The question is at what biaxial strain in the (0001) plane the mean nearest-neighbour distance of Ga2O3 (R-3c) reaches 1.9550 Å, to within 0.0020 Å. It is answered by calculations with PBEsol in the unnamed code. For reference, the available settings are -2.4, -1.2, 0, +1.2 and +2.4 %, and no others.

At +1.2 % the calculation returns 1.9433 Å. Because stretching a crystal usually moves its atoms apart, and the current value is too low, +2.4 % is the setting to try next. It gives 1.9564 Å. That is near enough to 1.9550 Å. Search finished after two runs.